Crystals of space group Cmmm that contain chlorine: screening by band gap

The aim is a band gap of 2.829 eV, within 0.200 eV, among 15 crystals of space group Cmmm that contain chlorine. Each candidate gets its own PBE calculation in Quantum ESPRESSO.

Earlier calculations already give the formation energy of every candidate, listed below.

```
candidate  formation energy (eV/atom)
MnZnCl4                        −1.086
CrCoCl2F2                      −1.409
CuBiCl4                        −0.763
FeNiCl4                        −0.691
FeCoCl2F2                      −1.257
NbBiN2Cl2                      −0.362
Cs4Br3Cl                       −1.876
Ba2Cl2O                        −2.496
CoNiCl2F2                      −1.151
TaBiN2Cl2                      −0.425
K4Br3Cl                        −1.803
BiSbN2Cl2                       0.273
K4NaAgCl6                      −1.680
Tl4Br3Cl                       −0.933
MnCoCl2F2                      −1.421
```

Among crystals of space group Cmmm that contain chlorine, a higher formation energy has mostly gone with a smaller band gap in earlier results, so the choice is made with that in mind. First candidate: FeCoCl2F2, with a band gap of 0.000 eV. The result lies below the target, so the search moves to a lower formation energy. Cs4Br3Cl, at −1.876 eV/atom, gives 4.338 eV. A linear estimate from the last two results places the target near a formation energy of −1.661 eV/atom. The closest remaining candidate is K4NaAgCl6 (−1.680 eV/atom), which gives 2.782 eV. Close enough to 2.829 eV. This crystal is the one, found after three runs.